Using GPAW with PBE, candidates among 14 films that contain bromine are calculated one by one until one has an electron affinity of 2.036 eV, within 0.090 eV. Geometries come from an earlier relaxation with PBEsol. From previous calculations, the band gap of each candidate is listed below.

| candidate | crystal structure | film | band gap (eV) |
|---|---|---|---|
| LiCrPBr(11-20) | P3m1 | 7.0 Å | 0.24 |
| Li2BrCl(11-20) | P3m1 | 16.0 Å | 5.30 |
| Ag2IBr(11-20) | R3m | 6.7 Å | 1.95 |
| LiAg2BrCl2(11-20) | P3m1 | 3.8 Å | 2.68 |
| LiCuBr2(100) | Pmn2_1 | 4.0 Å | 2.55 |
| NaBr(110) | rock salt | 16.7 Å | 3.71 |
| Cs2TiBr2Cl4(110) | Imm2 | 18.0 Å | 1.74 |
| Cu2BrCl(010) | Pmc2_1 | 19.9 Å | 0.87 |
| Na5Br2Cl3(100) | C2/m | 9.1 Å | 4.34 |
| RbTiPBr2(11-20) | P-6m2 | 8.4 Å | 0.15 |
| KTlBr2(11-20) | P-3m1 | 6.8 Å | 2.87 |
| CdBiBrO2(010) | P2_1/m | 8.4 Å | 2.88 |
| CsBrF6(11-20) | R-3 | 8.0 Å | 3.95 |
| Ag2BrCl(11-20) | R-3m | 7.9 Å | 1.05 |

Choice of candidate uses a trend from earlier results: among films that contain bromine, those with a larger band gap mostly have a smaller electron affinity.

Beginning with LiAg2BrCl2(11-20) gives 3.452 eV. To bring the value down, Li2BrCl(11-20) is chosen (band gap 5.30 eV, larger). Result: 1.867 eV. The result lies below the target. The next candidate therefore has a smaller band gap: Na5Br2Cl3(100), at 4.34 eV, which gives 2.069 eV. Match found. The search ends with this crystal.